The task: find the biaxial strain in the (110) plane at which AlPt3 (Cu3Au type) has a density of 17.321 g/cm³, to within 0.030 g/cm³. Each run is a PBEsol calculation in VASP 6.6.1. The choice is limited to -1.6, -0.8, 0, +0.8 and +1.6 %, the only settings at which runs can be made.

We start at 0 % and get 17.502 g/cm³.

Because stretching a crystal usually lowers its density, a value that is too high points to +0.8 %. That run gives 17.335 g/cm³.

The result is within the tolerance, so no more runs are needed. The search took two runs.